Aim: among 14 crystals that contain potassium, find one with a band gap of 3.31 eV (tolerance 0.30 eV). Each candidate is calculated in turn with r2SCAN+D3(BJ), using GPAW. These calculations use geometries relaxed earlier with PBEsol.

The mean atomic mass of each candidate is already known:

```
candidate	structure	mean atomic mass (u)
KF	rock salt	29
KBa2BrO6	Fm-3m	49
K2HgCl2F2	I4/mmm	55
KPbIBrCl	Pmmm	98
K4BrF3	Pm-3m	37
K2GaCuCl6	Fm-3m	42
K4BrCl3	Pm-3m	43
KAgCl2	Cm	54
CsKAgBiI4Br2	I-4m2	116
K2GaAuCl6	Fm-3m	56
K2GeF6	P-3m1	29
K2GaAgCl6	Fm-3m	47
K2Li2TeS	Imma	42
KLiTe	P4/nmm	58
```

Within crystals that contain potassium, earlier results suggest that a higher mean atomic mass mostly means a smaller band gap. Candidates picked with that in mind. The first crystal calculated is KF, giving 6.94 eV. Too high, so next a crystal with a higher mean atomic mass: KLiTe (mean atomic mass 58 u), which gives 3.21 eV. This crystal meets the target of 3.31 eV. Search ended after two runs.